### Volume per atom of Ba2LaTaO6 (R-3) as a function of pressure

This search looks for the pressure at which the volume per atom of Ba2LaTaO6 (R-3) comes to 15.62 Å³, to within 0.08 Å³. PBE calculations, run in SIESTA. The grid of settings is fixed at 0, 4, 8 and 16 GPa, so every run has to use one of these.

The first calculation, at 0 GPa, returns 16.56 Å³.

As pressure lowers the volume per atom, a value that is too high calls for a step toward 8 GPa. That run gives 15.62 Å³.

This is within tolerance of the target, so the search ends.